We look among 13 crystals of space group P4mm for one with a band gap of 0.602 eV, within 0.080 eV. Each candidate is calculated separately with PBE+D3(BJ) in the unnamed code. The formation energy of every candidate is already known from previous calculations. The values are collected here:

```json
[
  {"candidate": "ZrPbBr2O2", "formation energy (eV/atom)": -2.03},
  {"candidate": "Zn3Sn5O8", "formation energy (eV/atom)": -1.20},
  {"candidate": "InCuCl2F2", "formation energy (eV/atom)": -1.28},
  {"candidate": "Cd3Sn5O8", "formation energy (eV/atom)": -1.03},
  {"candidate": "CuBiO2", "formation energy (eV/atom)": -0.70},
  {"candidate": "MgSnO3", "formation energy (eV/atom)": -1.78},
  {"candidate": "MgZrO3", "formation energy (eV/atom)": -2.81},
  {"candidate": "Zn3Pb5O8", "formation energy (eV/atom)": -1.08},
  {"candidate": "MgGeO3", "formation energy (eV/atom)": -1.91},
  {"candidate": "In2BiSb", "formation energy (eV/atom)": -0.01},
  {"candidate": "Ni2TeSe", "formation energy (eV/atom)": -0.21},
  {"candidate": "Cu2TeS", "formation energy (eV/atom)": -0.09},
  {"candidate": "KBiO2", "formation energy (eV/atom)": -1.24}
]
```

In earlier work on crystals of space group P4mm, crystals with a higher formation energy mostly had a smaller band gap. We rely on this trend, within crystals of space group P4mm, to pick the next candidate.

Starting with KBiO2, we find a band gap of 0.815 eV.

That is too high, so the next candidate has a higher formation energy: Cd3Sn5O8, with −1.03 eV/atom. It gives 0.000 eV.

From the last two results, a linear estimate gives a formation energy of about −1.19 eV/atom. Among the crystals not yet calculated, Zn3Sn5O8 is closest with −1.20 eV/atom. Its result is 0.000 eV.

So the search finds nothing. Taken together, the results and the search rule say the formation energy of the wanted crystal should lie between −1.24 eV/atom and −1.20 eV/atom. When we check the candidates still left, none lies in that range. For the record, the best result was 0.815 eV, for KBiO2.